Minimum direct gap across crystals of space group P3m1: search for a target value

This search looks for a crystal with a minimum direct gap of 3.143 eV, within 0.040 eV, among 11 crystals of space group P3m1. Each candidate in turn gets an HSE03 calculation in VASP. All calculations use structures relaxed beforehand with PBE+D3(BJ). We already know the mean atomic mass of each candidate. The values follow.

| candidate | mean atomic mass (u) |
|---|---|
| Ga3InTeSe3 | 86.06 |
| W2Mo2Se5S3 | 87.55 |
| Sn4Se3S5 | 72.67 |
| Mo4Se5S3 | 72.90 |
| Hf3PtSe5S3 | 101.80 |
| W2Mo2SeS7 | 71.91 |
| ZrSeS | 67.42 |
| ZrHf3Se5S3 | 93.14 |
| GaIn3Te2Se2 | 103.42 |
| Na2CuBr2Cl | 50.80 |
| ScInCS | 50.96 |

The search draws on earlier results for crystals of space group P3m1, which show that a higher mean atomic mass mostly comes with a smaller minimum direct gap.

1. First, we calculate W2Mo2Se5S3 and obtain 1.247 eV.
2. Since the value is too low, the next choice is Na2CuBr2Cl, with a lower mean atomic mass of 50.80 u. The calculation returns 3.160 eV.

This meets the target of 3.143 eV, and the search stops after two runs.